# Which value of the biaxial strain in the (100) plane gives AlGa5As3P3 (Pm) the wanted mean nearest-neighbour distance

Using GFN1-xTB in tblite, we searched for the biaxial strain in the (100) plane at which AlGa5As3P3 (Pm) has a mean nearest-neighbour distance of 2.4115 Å, within 0.0009 Å. Only -2.25, -1.5, -0.75 and 0 % are available as settings for the runs.

Starting at 0 %, we obtain 2.4303 Å. It is known that stretching a crystal usually moves its atoms apart. The result so far was too high, so the next setting was −0.75 %. This gave 2.4248 Å. From a straight line through the last two results, the target lies at about −2.56 %. At −2.25 %, the closest setting, the value is 2.4116 Å. The result is close enough to 2.4115 Å, so no further runs were needed.